The aim is to find the biaxial strain in the (0001) plane at which GaN (wurtzite) has a band gap of 1.35 eV, to within 0.03 eV. Each trial setting is calculated with PBE using FLEUR. Runs are available at 0, +1.5, +3 and +4.5 % and at no other settings.

A first calculation at 0 % returns 1.72 eV.

With the first run at a limit of the range and its value too high, the remaining choices all lie on one side. The run at +3 % yields 1.35 eV. This is within the tolerance, so the search is complete.